We want to know at which strain along [001] under uniaxial stress the volume per atom of Nb3Ga (Pm-3n) reaches 16.688 Å³, within 0.020 Å³. We answer this with PET-OMAD-S calculations in UPET. Runs are available at -3, -1.5, 0, +1.5 and +3 % and at no other settings.

Starting at 0 %, we get a result of 16.798 Å³.

The value obtained so far is too high. Since stretching a crystal usually gives it more volume, the next run uses −1.5 %, which gives 16.698 Å³. That is within the tolerance, and the search stops here, after two runs in total.